## LiAu3 (I4/mmm): finding the biaxial strain in the (001) plane that gives the wanted Fermi velocity

For LiAu3 (I4/mmm), which biaxial strain in the (001) plane gives a Fermi velocity of 9.98 ×10⁵ m/s? A result within 0.04 ×10⁵ m/s counts. We find out with PBE in VASP. Only a fixed set of settings can be run: 0, +0.75, +1.5 and +2.25 %.

The first run, at 0 %, gives 10.83 ×10⁵ m/s. The first run sat at one end of the settings, and the value was too high. There is nowhere to go but the other way. So the next run uses +0.75 %, which gives 10.54 ×10⁵ m/s. Using a straight line through the last two runs, we expect the target near +2.20 %. The closest setting is +2.25 %, and it gives 10.00 ×10⁵ m/s. That falls within the tolerance. We are done after three runs.